# Solution: choosing one of the crystals of space group R-3m that contain phosphorus by its c-axis Drude plasma energy

The task is to pick from 9 crystals of space group R-3m that contain phosphorus one whose c-axis Drude plasma energy is 8.9 eV, to within 0.1 eV. I run r2SCAN calculations in the unnamed plane-wave code for one candidate after another.

I start from the Fermi velocities found in earlier calculations, listed here for each candidate.

| candidate | mean Fermi velocity (×10⁵ m/s) |
|---|---|
| AlInP2 | 5.6 |
| Al2PN | 8.3 |
| InBP2 | 9.5 |
| Ga2SbP | 9.4 |
| Al2SbP | 8.9 |
| Sc2PSe | 5.6 |
| In2SbP | 7.8 |
| GaInP2 | 6.9 |
| Al2AsP | 6.9 |

Earlier results for crystals of space group R-3m that contain phosphorus show that those with a higher Fermi velocity mostly have a higher c-axis Drude plasma energy. I use this to choose the next candidate.

My first choice is Sc2PSe, which gives 3.5 eV. The value is too low, so the next candidate is InBP2, with a higher Fermi velocity of 9.5 ×10⁵ m/s. It yields 8.9 eV. This crystal is the answer, and I need no further candidates.